The target is an effective hole mass of 0.89 mₑ, with a tolerance of 0.08 mₑ. We compute candidates from 12 crystals of four elements one after the other, using PBE in GPAW. A relaxation with PBEsol precedes these calculations and fixes the structures.

The table below lists the band gap of each candidate from earlier calculations.

```
candidate,structure,band gap (eV)
BaLi2GeSe4,I-42m,1.2
Al2Ga2Bi2S9,Pbam,1.3
Zn2CdHgS4,P3m1,0.8
Cd2GeSnO6,R3,0.9
HfZn2SiO6,R3,3.5
AlGa2As2P,P3m1,1.0
CsNaPb2I6,P4/mmm,1.2
LaYBr3Cl3,P-6,3.5
Rb2Au2IBr5,P1,0.3
Ga6Sb2AsP3,P1,0.6
Mg4TeSe2S,P3m1,1.7
Li3AlGa2O6,C2/m,4.6
```

Among crystals of four elements, a larger band gap mostly goes with a larger effective hole mass, according to earlier results. We use this to pick the next candidate.

Candidate one is Li3AlGa2O6, which yields 1.55 mₑ.

This is too high, so we take a crystal with a smaller band gap next: LaYBr3Cl3, whose band gap is 3.5 eV. It gives 0.93 mₑ.

This crystal matches the target of 0.89 mₑ, and the search stops after two runs.